# Finding the pressure at which HfTi2Pb3O9 (Cmmm) has a given volume per atom

The task is to find the pressure at which HfTi2Pb3O9 (Cmmm) has a volume per atom of 12.14 Å³. A deviation of 0.02 Å³ is allowed. Each run is a calculation with LDA, done in VASP 6.6.1. A calculation is possible at 0, 2, 4 and 8 GPa, but at no other setting.

The first run is at 2 GPa. It gives 12.27 Å³. We have a value that is too high. It is known that pressure lowers the volume per atom. This points to 4 GPa as the next setting. That run gives 12.15 Å³. That is within the tolerance, and no further run is needed.